This page tracks a search among 12 crystals of four elements. The goal is an effective electron mass of 0.594 mₑ, give or take 0.020 mₑ. Candidates are calculated one by one with PBEsol in the unnamed plane-wave code.

For each candidate, the minimum direct gap is known from earlier calculations. The table lists these values.

```
candidate,structure,minimum direct gap (eV)
Cs2BiSbTe4,C2/m,1.23
RbKAl2Br8,Cmmm,2.23
MgGe2TeO6,Fm-3m,2.06
HfTiPb2O6,R3m,2.73
AlGa2In2P5,R3m,0.87
Ag5PS4Cl2,Amm2,1.58
Sc4AlGaN6,C2/m,1.47
TiSnPb2O6,Pmm2,2.15
Mg2ZnCdO4,C2/m,1.32
SrCaCd4P4,C2/m,0.81
AlInCu2O4,C2/m,1.15
Zn3CdSn2O8,Pm,0.71
```

For crystals of four elements, earlier results link minimum direct gap and effective electron mass. A larger minimum direct gap usually means a larger effective electron mass. The choice follows that link. First up is Mg2ZnCdO4, with an effective electron mass of 0.210 mₑ. The result is below the target. The next candidate should have a larger minimum direct gap. We take TiSnPb2O6, whose minimum direct gap is 2.15 eV, and get 0.596 mₑ. This crystal meets the target of 0.594 mₑ within the tolerance. We stop here, after two runs.